For YFe3 (R-3m) we ask which biaxial strain in the (0001) plane gives a maximum atomic spin moment of 1.905 μB within 0.008 μB. The answer comes from a series of PBEsol calculations carried out in the unnamed plane-wave code. Keep in mind that runs are possible only at -2, -1, 0, +1 and +2 %.

The first run, at 0 %, gives 1.950 μB. Since the result is too high and one run gives no direction, we add a run at +1 %. It gives 1.977 μB. Fitting a straight line through the last two results gives about −1.7 %. The next run is at −2 %, as close as we can get, and it gives 1.834 μB. The runs at −2 % and 0 % enclose the target. The next one, at −1 %, gives 1.906 μB. That is within the tolerance, and the search ends here. Interpolated between the runs, exactly 1.905 μB corresponds to about −1.01 %.